Finding the biaxial strain in the (001) plane that gives LaAlO3 (cubic perovskite) a chosen mean nearest-neighbour distance

We want to know at which biaxial strain in the (001) plane the mean nearest-neighbour distance of LaAlO3 (cubic perovskite) comes to 2.043 Å, allowing a deviation of 0.001 Å. Calculations with PET-OMAD-S in UPET 0.3.1 give the answer. The runs can only be made at the following settings: -1.5, -0.75, 0, +0.75 and +1.5 %.

The first run, at 0 %, gives 2.054 Å. To correct a value that is too high, we use the fact that stretching a crystal usually moves its atoms apart. This leads to -1.5 %, and the run gives 2.033 Å. The last two runs define a straight line, which crosses the target at about -0.79 %. At -0.75 %, the nearest available setting, the result is 2.043 Å. That meets the target: at -0.75 %, the value is 2.043 Å.